At what share of Ba replaced by Sr does the lattice parameter c of Ba3TiMoO8 (R3m) reach 21.439 Å, within 0.060 Å? Calculations with PET-MAD-S 1.6 in UPET answer this. Calculations can be done for 0, 33.3, 66.7 and 100 % and for no other setting.

A first calculation at 33.3 % gives 21.209 Å.

The result lies below the target. Which way to move is not yet clear, so a second run follows at 0 %. It gives 21.410 Å. The target is 21.439 Å, and this result lies within the tolerance. We stop here.